Matching a prescribed net spin moment per atom within a set of crystals that contain nickel

To find which of 16 crystals that contain nickel reaches a net spin moment per atom of 0.69 μB within 0.07 μB, the candidates are calculated one by one with PW91 in VASP. All calculations start from structures relaxed earlier with PBE.

Values of the density of states near the Fermi level, known from earlier calculations, are collected below for all candidates.

<table>
<tr><th>candidate</th><th>structure</th><th>DOS within 0.2 eV of the Fermi level (states/eV per atom)</th></tr>
<tr><td>MnFeNi3Pt3</td><td>P4mm</td><td>0.8</td></tr>
<tr><td>MnFeNi6</td><td>P4/mmm</td><td>0.8</td></tr>
<tr><td>FeNi</td><td>R-3m</td><td>0.9</td></tr>
<tr><td>MnNi2Pt</td><td>Pmm2</td><td>1.0</td></tr>
<tr><td>ZnFeNiAu</td><td>Pmm2</td><td>0.9</td></tr>
<tr><td>Fe2Ni</td><td>I4/mmm</td><td>0.8</td></tr>
<tr><td>MnCoNi3Pt3</td><td>P4mm</td><td>1.2</td></tr>
<tr><td>ZnCdFeNi</td><td>Pmm2</td><td>0.7</td></tr>
<tr><td>ZnFeNiAg</td><td>Pmm2</td><td>0.8</td></tr>
<tr><td>MnNi3Pt3Ru</td><td>P4mm</td><td>1.4</td></tr>
<tr><td>Sc2Ni2I3N3</td><td>P-6m2</td><td>0.3</td></tr>
<tr><td>Fe2CoNiB4</td><td>Pm</td><td>0.5</td></tr>
<tr><td>FeNi2Ir</td><td>Pmm2</td><td>1.3</td></tr>
<tr><td>MgZnFeNi</td><td>Pmm2</td><td>0.6</td></tr>
<tr><td>Fe2CoNi</td><td>P2/m</td><td>1.0</td></tr>
<tr><td>FeNi</td><td>C2/m</td><td>1.0</td></tr>
</table>

As earlier results for crystals that contain nickel show, those with a higher density of states near the Fermi level tend to have a larger net spin moment per atom, which serves as a guide in choosing candidates.

The first candidate is Sc2Ni2I3N3, with a net spin moment per atom of 0.13 μB. The result is too low, so the next candidate should have a higher density of states near the Fermi level: ZnCdFeNi, at 0.7 states/eV per atom, which gives 0.72 μB. Here the tolerance is met, and this crystal is the one that was looked for.